Using VASP with PBEsol, we search for the strain along [111] under uniaxial stress at which the volume per atom of ZnS (zinc blende) equals 19.287 Å³ to within 0.010 Å³. Keep in mind that runs are possible at -1, -0.5, 0, +0.5 and +1 % and at no other settings.

At 0 %, the first calculation yields 19.236 Å³.

We know that stretching a crystal usually gives it more volume. With the current value too low, this points to +0.5 % as the next setting, and the run there gives 19.284 Å³. The result is within the tolerance of the target value, so no further runs are needed. In total the search took two runs.